# Choosing among crystals of the Cu3Au type by elastic constant C44

We have 9 crystals of the Cu3Au type. We look for one with an elastic constant C44 of 188.87 GPa, within 7.00 GPa. Each candidate is calculated separately with PET-OMAD-S, using UPET. The table lists the mean nearest-neighbour distance for each candidate. These values come from earlier calculations.

| candidate | mean nearest-neighbour distance (Å) |
|---|---|
| NbIr3 | 2.7461 |
| SrPb3 | 3.4957 |
| LiPt3 | 2.7041 |
| AlAu3 | 2.8540 |
| Ni3Sn | 2.5997 |
| MgAg3 | 2.8821 |
| LaPb3 | 3.4684 |
| ZnAu3 | 2.8359 |
| Cd3Au | 2.9982 |

What do earlier results tell us? For crystals of the Cu3Au type, the elastic constant C44 is mostly lower when the mean nearest-neighbour distance is larger. We pick candidates with this in mind.

Start with NbIr3. Its elastic constant C44 is 233.37 GPa. The value exceeds the target. Next is AlAu3, with a larger mean nearest-neighbour distance, namely 2.8540 Å. The calculation gives 8.68 GPa. We are too low. A crystal with a smaller mean nearest-neighbour distance should help. ZnAu3 has 2.8359 Å and gives 28.07 GPa. After three runs, the search ends without a match for 188.87 GPa. The mean nearest-neighbour distance we need lies between 2.7461 Å and 2.8359 Å. This follows from the results and the rule that guided the search. No untried candidate lies in that window. The closest value we found was 233.37 GPa, for NbIr3.